# Determination of the biaxial strain in the (10-10) plane that sets the density of LuYAl2O6 (P-3m1)

This search looks for the biaxial strain in the (10-10) plane that gives LuYAl2O6 (P-3m1) a density of 5.91 g/cm³, allowing 0.01 g/cm³. All runs are done in MACE with MACE-MPA-0. For this search, runs are limited to -2, -1, 0, +1 and +2 %.

At −2 %, the first calculation yields 5.97 g/cm³.

−1 % is chosen next because the value so far is too high and stretching a crystal usually lowers its density. It gives 5.91 g/cm³.

The value is within the tolerance. The search ends.